I want to find the biaxial strain in the (001) plane at which SrFe2P4O14 (P-1) has a strain normal to the plane of 3.0 %, within 0.3 %. For this, I run PBEsol calculations in VASP. The set of settings I can compute is fixed to -3, -1.5, +1.5 and +3 %, and no other setting can be checked.

Run 1 is at +1.5 %. It gives −1.2 %. So far the value is too low. It is known that a crystal that is stretched in a plane usually gets thinner across it. I therefore choose −3 % as the next setting and obtain 2.8 %. The result lies within the tolerance. I end the search after two runs.